Selecting one of the films that contain calcium by its ionisation energy

Target: an ionisation energy of 5.0 eV ± 0.1 eV. Candidates: 10 films that contain calcium. Method: PBE, GPAW 26.7.0, one candidate per run. Geometries were taken from a prior relaxation with PBEsol.

The table below lists the band gap of each candidate, taken from earlier calculations.

```
candidate         crystal structure                    film  band gap (eV)
CaPbS2(11-20)                  R-3m                   4.1 Å           2.68
CaMgC2N4(010)                  C2/m                   6.9 Å           3.32
CaHfO2F2(11-20)                 R3m                   7.4 Å           4.16
CaSO4(110)                    F-43m                   9.0 Å           4.04
Ca2SbCl(11-20)                 P3m1                   6.9 Å           1.01
CaMgS2(11-20)                  R-3m                   7.7 Å           2.30
SrCaS2(110)                       –  8 Å, Ca at the surface           2.34
CaPbH4(100)                  Pmn2_1                   5.4 Å           0.89
CaAlCuSb2(11-20)               P3m1                   8.8 Å           0.48
CaCdGeP2(11-20)              P6_3mc                   4.0 Å           0.58
```

The choice is guided by earlier results for films that contain calcium: in most of them, a larger band gap is accompanied by a higher ionisation energy. CaHfO2F2(11-20) is calculated first, giving an ionisation energy of 5.6 eV. Too high. Moving to a smaller band gap, the search takes CaMgC2N4(010), whose band gap is 3.32 eV, and obtains 5.0 eV. This is the crystal that was sought, and the search ends.